Take Y4ZrHfO10 (Amm2). Which share of Y replaced by Sc gives it a density of 4.821 g/cm³, to within 0.030 g/cm³? We'll find out by running r2SCAN in VASP 6.6.1. The choices are 0, 25, 50, 75 and 100 %. Those are the only settings we can run.

First run: 100 %. Result: 4.683 g/cm³. The first run used the extreme setting. Its value came out too low. That leaves one direction. We try 75 % and get 4.837 g/cm³. Close enough to 4.821 g/cm³. We can stop.